**A crystal with a target volume per atom among crystals that contain titanium**

Among 11 crystals that contain titanium, the aim is one with a volume per atom of 16.30 Å³, within 0.30 Å³. Candidates are calculated one after another with PBE in VASP.

Each candidate's mean atomic mass is known beforehand and listed here.

```
candidate    structure  mean atomic mass (u)
Ti8Al15Fe7        Imm2                    39
TiCo3O6             R3                    32
BaTiAl2O6          R32                    34
TiFeO3             R-3                    30
BaTiSi3O9        P-6c2                    30
TiMn2P        I4_1/amd                    47
TiAl2Cu           Imm2                    41
Ti4Ni4Si7       I4/mmm                    42
ZrTiGe2           Cmmm                    71
TiGe          P6_3/mmc                    60
Zr4Ti3TaSi8         Pm                    57
```

Among crystals that contain titanium, a higher mean atomic mass has mostly gone with a larger volume per atom in earlier results. That guided the choice here.

Ti4Ni4Si7 comes first. The calculation gives 13.04 Å³. Below the target. Zr4Ti3TaSi8 has a higher mean atomic mass, 57 u, and gives 16.39 Å³. This crystal is the one being sought, so the search ends after two runs.